The question here is at which strain along [100] under uniaxial stress the volume per atom of Ti2CoCu (P4/mmm) comes to 13.83 Å³, to within 0.01 Å³. Calculations with PET-OMat-S in UPET are used to find it. For this question, results are available only for -2, -1, 0, +1 and +2 %.

Our starting point is -1 %. There the result is 13.71 Å³. The result is too low. Physics helps with the next choice here: stretching a crystal usually gives it more volume. Following this, we move to 0 %, which gives 13.75 Å³.

A linear estimate from the last two runs points to about +2.0 %. The nearest setting we can use is +2 %, and it gives 13.83 Å³. This is within the tolerance, so the search ends here.